## Finding the biaxial strain in the (0001) plane at which Si8GeSn (R3m) reaches a target mean nearest-neighbour distance

At which biaxial strain in the (0001) plane does the mean nearest-neighbour distance of Si8GeSn (R3m) come to 2.3973 Å, within 0.0007 Å? This was determined from PBE calculations in Quantum ESPRESSO 7.5. Within this study, runs can be made at -0.75, 0, +0.75 and +1.5 % and at no other setting.

At 0 %, the initial calculation yields 2.3930 Å.

At this stage the result was too low. It is known that stretching a crystal usually moves its atoms apart, so +0.75 % was chosen next, giving 2.3974 Å. This lies within the tolerance, and the search for 2.3973 Å ended after two runs.